## Target band gap among crystals that contain silicon

Which of 8 crystals that contain silicon has a band gap of 0.98 eV, within 0.04 eV? The band gap is calculated with RPBE in SIESTA, one candidate at a time. Structural relaxation preceded these calculations and was carried out with PBEsol. The candidates and their known mean atomic mass are as follows.

```
candidate          mean atomic mass (u)
Si3Ge2 (C2/m)                     45.90
ZrSiC2 (P3m1)                     35.83
TiSiC2 (P3m1)                     24.99
Al2SiO5 (Cmcm)                    20.26
Si4SnC5 (P3m1)                    29.11
ZrHf2TaSi4 (Pmm2)                 92.69
ZrTa3Si4 (Pmm2)                   93.30
HfSiC2 (P3m1)                     57.65
```

As a guide, earlier data on crystals that contain silicon show that the band gap is mostly smaller for those whose mean atomic mass is higher. Candidate 1 is ZrHf2TaSi4, and the result is 0.00 eV. With the result too low, the search turns to a lower mean atomic mass. HfSiC2, with 57.65 u, gives 0.84 eV. Linear estimation from the last two results places the target near a mean atomic mass of 51.81 u. The closest remaining candidate is Si3Ge2, at 45.90 u, which gives 0.52 eV. The result of Si3Ge2 did not follow the working rule and moved away from the target. Other factors besides the mean atomic mass are involved, and further candidates are calculated. Since the value falls short of the target, a crystal with a lower mean atomic mass is chosen next. This is Si4SnC5, at 29.11 u, which gives 0.96 eV. This crystal therefore meets the criterion, and the search stops after four runs.